For CuI (P3m1), the number of layers giving a minimum direct gap of 2.05 eV, within 0.02 eV, was sought. The runs used PBE+D3(BJ) in VASP. Runs were available for 1, 2, 3 and 4 layers, and only for these.

The search began at 4 layers, which gave 1.68 eV.

The value from the first run was too low. That run had used an extreme setting, so all remaining settings lay on one side of it, and 3 layers came next, giving 1.74 eV.

Since the last step had not gone far enough, the search continued to 1 layer. The result was 2.05 eV.

The result lay within the tolerance of the target, so no further runs were made.